The question addressed here is at which biaxial strain in the (0001) plane the in-plane stress of ZnCdTeSe (R3m) reaches -0.8 GPa, within 0.1 GPa, and calculations with UPET 0.3.1 at the PET-MAD-S 1.6 level are used to answer it. Calculations are available only at -1.6, -0.8, +0.8 and +1.6 %, so the answer has to be drawn from these settings.

Starting at +1.6 %, one obtains 1.4 GPa. The result so far was too high, and since more stretching needs more tensile stress, the next run used +0.8 %, which gave 0.7 GPa. On a linear estimate the target lies at about -0.91 %, and at -0.8 %, the nearest setting available, one obtains -0.7 GPa. This lies within the tolerance, and the search ended there.